The biaxial strain in the (001) plane that gives YPbPS (P4/mmm) a chosen density

This entry records a search for the biaxial strain in the (001) plane at which YPbPS (P4/mmm) attains a density of 6.39 g/cm³ to within 0.03 g/cm³, using PBE in VASP 6.6.1. For this question the available runs cover -4.5, -3, -1.5 and 0 % only.

The first run, at 0 %, gives 6.04 g/cm³.

The value so far is too low, and since stretching a crystal usually lowers its density, the next setting to try is -1.5 %, which gives 6.21 g/cm³.

A linear estimate from the last two results puts the target near -3.1 %, so the next run is at -3 %, the closest setting available, and gives 6.37 g/cm³.

This meets the target of 6.39 g/cm³ within the tolerance, and the search is complete.